Starting from 10 films that contain magnesium, candidates were calculated one by one with PBE in the unnamed code to find one with a surface energy of 1.78 J/m², within 0.05 J/m². For each candidate, the mean nearest-neighbour distance from earlier calculations is given here.

| candidate | crystal structure | film | mean nearest-neighbour distance (Å) |
|---|---|---|---|
| MgZn3Cd2O6(100) | C2 | 10.1 Å | 1.986 |
| MgZn3O4(11-20) | R-3m | 7.6 Å | 2.052 |
| Mg2ZnHgO4(010) | Amm2 | 12.0 Å | 1.991 |
| MgO(11-20) | wurtzite | 8.3 Å | 1.946 |
| MgIn5(10-10) | P-62m | 20.2 Å | 3.233 |
| MgZnO2(100) | Cmmm | 7.9 Å | 1.915 |
| Mg3HgSeS3(11-20) | P3m1 | 8.3 Å | 2.441 |
| Mg2ZnAg(110) | Heusler | 14.1 Å | 2.862 |
| MgZn2O3(010) | Imm2 | 14.7 Å | 1.959 |
| MgTiO3(0001) | R-3 | 14.0 Å | 1.878 |

The choice of the next candidate was guided by earlier results for films that contain magnesium: in these, a larger mean nearest-neighbour distance was mostly found together with a lower surface energy.

The search started from MgZn3Cd2O6(100), which gave 0.78 J/m².

The result was below the target, and the next candidate was chosen with a smaller mean nearest-neighbour distance. This was MgTiO3(0001) (1.878 Å), which gave 1.76 J/m².

The value was within the tolerance, so this crystal was taken as the result of the search.